Which of 8 crystals of three elements has a density of 5.4 g/cm³, within 0.2 g/cm³? To find out, the density is calculated with r2SCAN in VASP, one candidate at a time. For every candidate, the mean atomic mass is known in advance and given in the following table.

| candidate | structure | mean atomic mass (u) |
|---|---|---|
| ZrRu2Sn | Heusler | 103.02 |
| AlAgO2 | Pna2_1 | 41.71 |
| InCuGe | half-Heusler | 83.67 |
| Ti3TaMn4 | Fmmm | 68.04 |
| Zn2CdSb2 | P-3m1 | 97.34 |
| Ta3NbN4 | P3m1 | 86.47 |
| HfSiS4 | I4_1/amd | 55.80 |
| TiAl3N4 | P-43m | 23.11 |

In earlier calculations on crystals of three elements, a higher mean atomic mass has mostly been accompanied by a higher density, which gives the search a sensible direction.

For ZrRu2Sn, the first crystal tried, the result is 10.3 g/cm³. Since the value is above the target, the search moves to a crystal with a lower mean atomic mass, namely AlAgO2 (41.71 u), which gives 5.4 g/cm³. The result sits close enough to the target to settle the matter, and the search ends with this crystal after two runs.